Question: which of 8 crystals that contain aluminium has a shear modulus of 86.15 GPa, within 2.00 GPa? Method: PET-MAD-S 1.6 in UPET 0.3.1, one candidate per run. Below is the volume per atom for every candidate. These values were calculated earlier.

\begin{tabular}{lrr}
\hline
candidate & structure & volume per atom (Å³) \\
\hline
Al4As3P & Cm & 22.3 \\
Sc2Al3GaIn2N8 & C2/m & 10.2 \\
Ga3AlAs4 & P-4m2 & 22.9 \\
Li2AlAg & F-43m & 15.5 \\
TiAl4Mo & Amm2 & 15.3 \\
AlGa3P2N2 & Cmm2 & 15.3 \\
ScAl4InN6 & P3m1 & 11.9 \\
Al5Ga2InSb2As6 & Pm & 25.1 \\
\hline
\end{tabular}

Among crystals that contain aluminium, those with a larger volume per atom mostly have a lower shear modulus. The search uses this as a guide. First candidate: Al4As3P, with a shear modulus of 41.69 GPa. The value falls short. Moving to a smaller volume per atom, the next candidate is Li2AlAg (15.5 Å³). It gives 27.21 GPa. Li2AlAg did not behave as the rule of thumb expects. Its result went further from the target. So the volume per atom alone does not decide. Since the value is too low, we choose Sc2Al3GaIn2N8, which has a smaller volume per atom of 10.2 Å³. The calculation yields 141.31 GPa. The last two points, joined by a straight line, reach the target near a volume per atom of 12.8 Å³. ScAl4InN6 is the nearest candidate left (11.9 Å³). It gives 85.23 GPa. The search ends with this crystal, after four runs. Its result is within the tolerance.